### Identifying a candidate with the required effective hole mass among crystals that contain lithium

Using VASP 6.6.1 with r2SCAN, the effective hole mass is calculated for candidates from 13 crystals that contain lithium, one at a time, until one reaches 0.855 mₑ within 0.060 mₑ.

The candidates and their minimum direct gap, as obtained in earlier calculations, are tabulated below.

```
candidate             minimum direct gap (eV)
Li4ZnP2 (R-3m)                          2.151
KLi2Sb (Heusler)                        2.192
CaLi2Ta2O7 (I4/mmm)                     3.135
LiV4BiO12 (P-1)                         1.803
Li8SnPbO8 (Amm2)                        2.353
NaLi2LaBi2 (P-3m1)                      1.202
LiInC (half-Heusler)                    0.346
Li3BrO (Pm-3m)                          5.160
Li2SiTe3 (Imm2)                         0.481
CsLiZnF4 (P4/mmm)                       5.947
Li7TaO6 (R3)                            5.204
LiSiBSe4 (I-4)                          2.992
Li2TaNbO6 (R-3)                         3.438
```

Among crystals that contain lithium, a larger minimum direct gap has mostly gone with a larger effective hole mass in earlier results. This trend is used to choose which candidate to try.

1. KLi2Sb is taken first, and its effective hole mass is 0.273 mₑ.
2. This is too low, so a crystal with a larger minimum direct gap comes next: Li2TaNbO6, whose minimum direct gap is 3.438 eV. It gives 1.709 mₑ.
3. A straight line through the two most recent results gives an estimated minimum direct gap of 2.697 eV for the target. LiSiBSe4, whose minimum direct gap of 2.992 eV is the nearest available, gives 0.514 mₑ.
4. Drawing a straight line through the two latest results gives a minimum direct gap of about 3.119 eV. CaLi2Ta2O7, with 3.135 eV, is the nearest of those remaining and gives 1.609 mₑ.

On the basis of the search rule and the values obtained, the required minimum direct gap lies between 2.992 eV and 3.135 eV. None of the candidates not yet calculated has a minimum direct gap in this interval, and the search therefore stops here. The nearest value obtained was 0.514 mₑ, for LiSiBSe4.